## Target volume per atom: a search through crystals that contain tin

Calculations with PBEsol in GPAW 26.7.0 were run on 9 crystals that contain tin, one at a time, to find one whose volume per atom reached 25.84 Å³ within 0.70 Å³.

Candidates, with their mean atomic mass already known:

| candidate | structure | mean atomic mass (u) |
|---|---|---|
| MnAgPtSn | F-43m | 119.15 |
| BaSnTe2 | R-3m | 127.81 |
| CuSnO3 | R-3 | 46.05 |
| KSn2AsBr2 | P-6m2 | 85.21 |
| GeSnAsP | Cm | 74.31 |
| GeSnO4 | I4_1/a | 42.56 |
| Sr2TiSnO6 | Fm-3m | 43.78 |
| Sn6TeSe2S3 | C2/m | 91.17 |
| MgCdAgSn | F-43m | 90.82 |

Earlier results for crystals that contain tin showed that those with a higher mean atomic mass mostly had a larger volume per atom. This guided the choice of candidates.

Run 1 was on GeSnAsP. The volume per atom came to 20.74 Å³. Result too low. Moved to a higher mean atomic mass with Sn6TeSe2S3 (91.17 u): 25.55 Å³. That matched the target of 25.84 Å³ within the tolerance, and the search among crystals stopped here.